Exercise: search 8 crystals that contain silicon for a width of the top valence band of 0.6 eV. The tolerance is 0.1 eV. We calculate one candidate at a time with PBEsol in the unnamed code.

Earlier calculations give the shortest interatomic distance of each candidate. The table below lists these values.

```
candidate     structure  shortest distance (Å)
CdSiP2     chalcopyrite                  2.255
SiO2           P4_12_12                  1.619
SiC            wurtzite                  1.883
SiO2               Imma                  1.605
SiC               Pm-3n                  1.885
SiO2             P6_322                  1.609
SiC                Pnma                  1.830
Si3N4            P6_3/m                  1.733
```

For crystals that contain silicon, earlier results link the shortest interatomic distance to the width of the top valence band. A larger shortest interatomic distance mostly comes with a larger width of the top valence band. The search follows this trend.

1. The search begins with CdSiP2, which gives 0.9 eV.
2. Too high. Next comes SiC (Pm-3n), with a smaller shortest interatomic distance of 1.885 Å. It yields 2.2 eV.
3. This is unexpected. The result for SiC (Pm-3n) is further from the target, although its shortest interatomic distance pointed the other way. Other factors besides the shortest interatomic distance must matter. We carry on. We are above the target. We therefore move to a smaller shortest interatomic distance. The candidate SiO2 (P6_322) has 1.609 Å and gives 0.6 eV.

This lies within the tolerance. The search therefore stops at this crystal.